Search for the biaxial strain in the (100) plane that gives W4TeSe6S (Cm) a target effective hole mass

The question is at which biaxial strain in the (100) plane the effective hole mass of W4TeSe6S (Cm) reaches 1.012 mₑ, within 0.010 mₑ. Calculations with r2SCAN+D3(BJ) in VASP answer it. Calculations can be performed at -2.25, -1.5, -0.75 and 0 % and at no other setting.

A first run at 0 % gives 0.884 mₑ. Step one took the extreme setting. The value came out too low. This leaves settings on a single side. -1.5 % is chosen next. The result is 1.008 mₑ. The target of 1.012 mₑ is met within the tolerance. The search stops here.